The target is a minimum direct gap of 0.20 eV for GaInN2 (P-4m2), within 0.01 eV, and the variable to adjust is the strain along [110] under uniaxial stress. Each run was a calculation with PBEsol in VASP. The calculations were limited to the settings 0, +1, +2 and +3 %. Any answer therefore refers to one of these values rather than to a point in between.

Starting at 0 % gives a value of 0.29 eV. The first run used the setting at one end of the available range, and the value it gave was too high. This meant that only the settings on one side of it were left to try, so the next run used +1 %, which gave 0.26 eV. The last two runs, joined by a straight line, point to about +3.0 %. At +3 %, the closest setting to that, the value is 0.20 eV. As this falls within the tolerance, no further runs were needed.